**Finding a target Young's modulus among crystals that contain iodine**

Which of 12 crystals that contain iodine has a Young's modulus of 12.4 GPa, within 0.8 GPa? I calculated the Young's modulus with PBE in VASP 6.6.1, one candidate at a time. The table below lists the volume per atom of each candidate, taken from earlier calculations.

```
candidate	structure	volume per atom (Å³)
Tl2IBr	P4/mmm	36.3
CsNaI2	P-3m1	46.2
Cs2IF	P4/mbm	43.2
BaI2	fluorite	48.4
AgI	zinc blende	36.3
CsCdI2Cl	Pmmm	39.2
Ca4AsPI2	C2/m	30.8
CsRbSnI6	F-43m	47.6
Li4I3Cl	Pm-3m	25.1
RbKIBr	P4/mmm	45.3
Mg2AsI	R3m	33.1
CuAgHgI4	P222	37.6
```

I relied on a trend seen in earlier results for crystals that contain iodine: where the volume per atom is larger, the Young's modulus mostly falls.

1. The first candidate is CsRbSnI6, and its Young's modulus comes out as 9.1 GPa.
2. The result lies below the target, so the next candidate was RbKIBr, with a smaller volume per atom of 45.3 Å³. Its result is 15.0 GPa.
3. A straight line through the last two results puts the target at a volume per atom of about 46.3 Å³. Of the remaining candidates, CsNaI2 comes nearest, at 46.2 Å³. It gives 12.9 GPa.

This crystal meets the target of 12.4 GPa, and I ended the search here.